Problem: at which strain along [0001] under uniaxial stress does the band gap of Al3GaAsP3 (R3m) reach 1.276 eV, within 0.008 eV? Calculations with LDA in VASP answer this. The set of settings for which results can be obtained is limited to -1.2, 0, +1.2 and +2.4 %.

The search begins at 0 %, where the value is 1.241 eV. Since the value is below the target and one run gives no direction, the next run is at +1.2 %. The result is 1.189 eV. A line through the last two points meets the target at about −0.8 %. The run at −1.2 %, the nearest setting, yields 1.274 eV. The result lies within the tolerance, and the search stops here, after three runs.